For HfNbPb2O6 (P4/mmm), the strain along [100] under uniaxial stress is sought at which the density equals 9.858 g/cm³ within 0.008 g/cm³. All runs use LDA in VASP. Runs exist for -3, -2, -1 and 0 % only.

The search begins at 0 %, with a result of 9.805 g/cm³. At this point the value is too low. From physics, stretching a crystal usually lowers its density, so -2 % comes next, with a result of 9.912 g/cm³. On a straight line through the previous two results the target falls at about -1.0 %. Running at -1 %, the nearest setting, gives 9.858 g/cm³. That result meets the target of 9.858 g/cm³ within the tolerance, so no further runs are needed.